Out of 12 crystals of four elements, which one comes to a formation energy of -0.519 eV/atom, within 0.100 eV/atom? We check the candidates one after another with SevenNet-l3i5 in SevenNet. From previous calculations, the candidates have these values of mean nearest-neighbour distance:

| candidate | structure | mean nearest-neighbour distance (Å) |
|---|---|---|
| TiNi2IrSi4 | Pm | 2.4193 |
| SrZrAg2Te4 | Cmm2 | 2.8391 |
| ScZr2AuO6 | I-42m | 2.1816 |
| Zr2HfVN2 | Amm2 | 2.1235 |
| GaInBAs3 | P3m1 | 2.3260 |
| BaSc2ZrO6 | I-42m | 2.1580 |
| TiNb3Ru5W | Pm | 2.6260 |
| Fe3NiPtIr | P4mm | 2.4678 |
| LuYAl6O12 | P1 | 1.8394 |
| Ni6Ru2Si3Ge | Pm | 2.3377 |
| MgZnHg3Te5 | Cm | 2.7836 |
| GaInSbP | Cm | 2.5210 |

Past results for crystals of four elements point the way, since a larger mean nearest-neighbour distance in these crystals has mostly come with a higher formation energy. First up is Fe3NiPtIr, and its formation energy is -0.076 eV/atom. The result is above the target, so we turn to a crystal with a smaller mean nearest-neighbour distance, namely Ni6Ru2Si3Ge (2.3377 Å), which gives -0.461 eV/atom. That settles it: this crystal is the one we were after.